ZnCd4TeSe4 (R3m): finding the strain along [0001] under uniaxial stress that gives the wanted transverse strain

For ZnCd4TeSe4 (R3m), which strain along [0001] under uniaxial stress gives a transverse strain of -0.616 %? A result within 0.060 % counts. We find out with PBE in VASP. The calculations can be done at -2, -1, +1 and +2 %. No other settings are available.

At -1 %, the first run gives 0.303 %. With the value too high, we look to what we know: a crystal that is stretched in one direction usually shrinks across it. This points to +1 %, which gives -0.298 %. From the last two runs, a linear estimate puts the target at about +2.1 %. We take +2 %, the closest available. It gives -0.585 %. This is close enough to the target of -0.616 %, and we stop after three runs.